Calculations with EAM in LAMMPS are used to find, among 14 crystals of space group Pmm2, a crystal whose shear modulus equals 58.08 GPa to within 1.00 GPa. Only one candidate is calculated at a time. The following table lists the volume per atom of the candidates as determined in earlier calculations.

| candidate | volume per atom (Å³) |
|---|---|
| TiAl3 | 16.8 |
| Ni2PdPt | 12.7 |
| Co4Ni3Cu5 | 11.4 |
| Co2Ni3Pd2Pt | 12.4 |
| FeCoNi2 | 11.1 |
| Fe2Ni2Pd3Pt | 13.1 |
| Co4Ni5Cu3 | 11.2 |
| Fe2CoPt | 11.9 |
| FeCoNiPt | 11.8 |
| CoCuAg2 | 14.6 |
| Co2Ni2PdPt3 | 12.8 |
| Co2Ni2Cu3Pd | 11.9 |
| Fe2NiPt | 11.7 |
| FeCoNiCu | 11.4 |

The choice of the next candidate was guided by earlier results for crystals of space group Pmm2, according to which the shear modulus mostly falls as the volume per atom rises. Starting with CoCuAg2, a value of 33.84 GPa is obtained. A crystal with a smaller volume per atom is required because the result lies below the target. Co4Ni5Cu3, with a volume per atom of 11.2 Å³, is calculated next and gives 73.35 GPa. A linear estimate from the two most recent results points to a volume per atom of about 12.5 Å³. The nearest remaining candidate is Co2Ni3Pd2Pt, with 12.4 Å³, for which 57.84 GPa is obtained. This crystal is thus the one sought, and no further candidates were calculated. In total, three runs were made.